For WC (Cmcm), the strain along [100] under uniaxial stress is varied until the volume per atom comes within 0.01 Å³ of 10.91 Å³, with each setting calculated in SevenNet 0.13.0 at the SevenNet-l3i5 level. The available settings are limited to -3.6, -2.4, -1.2 and 0 %, and no runs are possible at other values.

A first calculation at 0 % yields 11.06 Å³. The next setting is -2.4 %, since the value so far is too high and stretching a crystal usually gives it more volume. The run with -2.4 % returns 10.96 Å³. The last two runs are joined by a straight line, which meets the target at roughly -3.6 %. A run at -3.6 %, the nearest available setting, yields 10.90 Å³. With this result inside the tolerance, the search is complete after three runs.